Among 12 crystals of space group Cmmm, we look for a volume per atom of 13.54 Å³. A deviation of up to 0.20 Å³ is accepted. Candidates are calculated one by one with rigid-ion Morse, using LAMMPS. Each candidate has a known mean atomic mass, as follows:

\begin{tabular}{lr}
\hline
candidate & mean atomic mass (u) \\
\hline
SiGeSn2O8 & 39 \\
SiGe2SnO8 & 35 \\
Sr3Zr2TiO9 & 42 \\
Ba3ZrTi2O9 & 50 \\
BaSrZr2O6 & 50 \\
Ca3ZrSn2O9 & 40 \\
Zr2TiSiO8 & 32 \\
SiGeO4 & 27 \\
Ti3GeO8 & 29 \\
Zr2Sn3O10 & 47 \\
ZrSiO4 & 31 \\
Ti3SnO8 & 33 \\
\hline
\end{tabular}

Earlier results for crystals of space group Cmmm show that a higher mean atomic mass mostly goes with a larger volume per atom. This guides the choice.

For SiGeO4, the first candidate, the volume per atom is 8.87 Å³. This is too low. So the next crystal should have a higher mean atomic mass. We take Zr2Sn3O10, with mean atomic mass 47 u. It gives 12.30 Å³. Since the result is too low, we choose a crystal with a higher mean atomic mass. This is Ba3ZrTi2O9, at 50 u. Its result is 13.47 Å³. The result is within the tolerance of the target. We have found the crystal.